A crystal with an electron affinity of 2.8 eV within 0.1 eV is sought among 10 films with (11-20) faces. The calculations, performed one candidate at a time, employ PBEsol+D3(BJ) in SIESTA. Structural relaxation preceded the present calculations and was carried out with r2SCAN.

For each candidate, the band gap has been determined in earlier calculations. These values are collected below.

| candidate | crystal structure | film | band gap (eV) |
|---|---|---|---|
| InCdSbS(11-20) | R3m | 11.0 Å | 0.951 |
| Cd4HgS5(11-20) | R3m | 8.3 Å | 1.611 |
| In5Sb2AsP2(11-20) | R3m | 8.7 Å | 0.970 |
| Ge(11-20) | P6_3/mmc | 6.0 Å, H-capped | 2.129 |
| KIO3(11-20) | R3m | 12.3 Å | 2.925 |
| ZnSiO3(11-20) | R3m | 11.0 Å | 2.848 |
| MgSiO3(11-20) | R3c | 4.8 Å | 3.397 |
| Al3GaP2N2(11-20) | P3m1 | 8.7 Å | 1.000 |
| AlIn2P2N(11-20) | P3m1 | 5.8 Å | 0.631 |
| GaInS3(11-20) | R3c | 6.4 Å | 1.176 |

For films with (11-20) faces, prior data suggest that the band gap and the electron affinity move in opposite directions: a larger band gap mostly coincides with a smaller electron affinity. This relation is used to guide the search. For the first candidate, InCdSbS(11-20), the calculation yields 3.9 eV. The result being too high, the search proceeds to ZnSiO3(11-20), whose band gap of 2.848 eV is larger. It returns 4.0 eV. Contrary to the rule of thumb, ZnSiO3(11-20) moved the result away from the target. Evidently the band gap does not account for everything, and the search goes on. With the result too high, MgSiO3(11-20) is selected for its larger band gap (3.397 eV). Its calculated value is 2.8 eV. Accordingly, this is the crystal in question, and the search ends here.